Worked exercise: screening crystals that contain tin for a given formation energy

Out of 9 crystals that contain tin, the aim was to find one with a formation energy of -0.2520 eV/atom, allowing 0.0300 eV/atom. Candidates were calculated one after another with PET-OMat-S in UPET.

From earlier calculations, the mean nearest-neighbour distance was available for all candidates, as shown here.

```
candidate            mean nearest-neighbour distance (Å)
GeSn3C2 (Cm)                                      2.2963
Co2Ni2Si7Sn (Fmm2)                                2.3214
Si3SnC4 (P3m1)                                    1.9166
LiHgSnSb2 (P-4m2)                                 2.9567
LiInAuSn (F-43m)                                  3.0142
NiCu5Sn6 (R-3)                                    2.5908
ScRe5Sn2C2 (I4/mmm)                               2.2635
CoCuPdSn (Pmm2)                                   2.7017
Zr2Fe4SnC (P4/mmm)                                2.5528
```

For crystals that contain tin, earlier results indicated that a larger mean nearest-neighbour distance mostly went with a lower formation energy. We used this to choose among the candidates.

1. Starting with CoCuPdSn, we found a formation energy of -0.0463 eV/atom.
2. The last value exceeded the target, so LiHgSnSb2, with its larger mean nearest-neighbour distance of 2.9567 Å, was calculated next, giving -0.0793 eV/atom.
3. Being too high, the result led to the choice of LiInAuSn, a crystal with a larger mean nearest-neighbour distance of 3.0142 Å, which yielded -0.2345 eV/atom.

The result was within the tolerance of the target, which identified this crystal as the one sought.